We want the share of Te replaced by Sb at which the lattice parameter b of Mg2Zn2Hg3Te7 (Cm) reaches 4.4830 Å, within 0.0040 Å. r2SCAN calculations in the unnamed code answer this. The runs exist for 0, 4.76, 7.14 and 14.29 %, and for no other settings.

At 4.76 % the calculation gives 4.4948 Å. The result lies too high. A single run cannot show the trend. We test 14.29 % and get 4.4437 Å.

The linear estimate from the last two runs is about 7.0 %. The nearest setting we can use is 7.14 %. The result is 4.4820 Å. This meets the target of 4.4830 Å. The search ends.